We sought the pressure at which ScAlN2 (P-4m2) had a lattice parameter c of 4.5701 Å, within 0.0020 Å, and answered the question with LDA in GPAW. Only the settings 0, 1.5, 3 and 4.5 GPa were open to calculation.

The first run, at 0 GPa, gave 4.6036 Å.

Because pressure usually shortens the lattice parameters, and the value up to this point was too high, 1.5 GPa was taken as the next setting. It yielded 4.5922 Å.

The last two runs, joined by a straight line, pointed to about 4.4 GPa. The next run was therefore made at 4.5 GPa, the nearest setting available, and gave 4.5702 Å.

The result was therefore close enough to the target of 4.5701 Å, and no further runs were made.

For reference, every run of this search is collected below in chronological order.

| pressure (GPa) | c (Å) |
|---|---|
| 0 | 4.6036 |
| 1.5 | 4.5922 |
| 4.5 | 4.5702 |